The pressure is sought at which the band gap of HfO2 (P4_2/nmc) reaches 4.589 eV, within 0.006 eV. This is answered by calculations with PBEsol in Quantum ESPRESSO 7.5. The runs are limited to 0, 4, 8 and 12 GPa.

At 0 GPa, a first value of 4.636 eV is obtained.
Too high a value was returned by the first run. That run had been made at an extreme setting. For this reason the remaining candidates all lie on one side, and 4 GPa is taken next. The result is 4.592 eV.
The target of 4.589 eV is therefore reached within the tolerance. The search stops here.